# Finding the biaxial strain in the (11-20) plane that gives LaGa2 (P6/mmm) a set mean nearest-neighbour distance

For LaGa2 (P6/mmm), the biaxial strain in the (11-20) plane that gives a mean nearest-neighbour distance of 2.6692 Å, within 0.0040 Å, is sought with PBEsol calculations in GPAW 26.7.0. The search is limited to runs at -3.6, -2.4, -1.2 and 0 %.

Run one: 0 %, with 2.7549 Å. Because stretching a crystal usually moves its atoms apart, a value that is too high points to -1.2 %. That setting gives 2.7273 Å. On a straight line through the last two points, the target lies at about -3.7 %. A run at the nearest setting, -3.6 %, gives 2.6715 Å. This is within tolerance of the target, 2.6692 Å, and the search ends after three runs.